### Screening films with (110) faces for a target surface energy

Calculations with PBEsol in VASP, one candidate at a time, are used to find which of 12 films with (110) faces has a surface energy of 1.50 J/m², allowing 0.07 J/m².

The table below gathers the mean nearest-neighbour distance of each candidate, taken from earlier calculations.

\begin{tabular}{lrrr}
\hline
candidate & crystal structure & film & mean nearest-neighbour distance (Å) \\
\hline
ZrAlC2(110) & P4/mmm & 11.4 Å & 2.1879 \\
CdTe(110) & zinc blende & 9.3 Å & 2.7688 \\
AlN(110) & rock salt & 5.7 Å & 1.9065 \\
LiI(110) & rock salt & 4.2 Å & 2.6857 \\
PbTe(110) & rock salt & 6.8 Å & 3.1406 \\
MgAgSb(110) & half-Heusler & 4.6 Å & 2.6904 \\
LiAl2Rh(110) & Heusler & 8.5 Å & 2.5581 \\
Al2NiPt(110) & P4/mmm & 4.2 Å & 2.4811 \\
KHg2(110) & Imma & 4.3 Å & 3.1578 \\
SnSb(110) & rock salt & 8.6 Å & 2.9197 \\
Fe2PdPt(110) & Pmmm & 6.5 Å & 2.5945 \\
NaBr(110) & rock salt & 12.6 Å & 2.8951 \\
\hline
\end{tabular}

Past results for films with (110) faces suggest that a larger mean nearest-neighbour distance mostly comes with a lower surface energy. The search leans on that tendency when picking candidates.

For SnSb(110), the first crystal tried, the result is 0.46 J/m². Since the value is below the target, the search moves to a crystal with a smaller mean nearest-neighbour distance, namely Al2NiPt(110) (2.4811 Å), which gives 1.55 J/m². This is within the tolerance of the target value, so this crystal is the answer.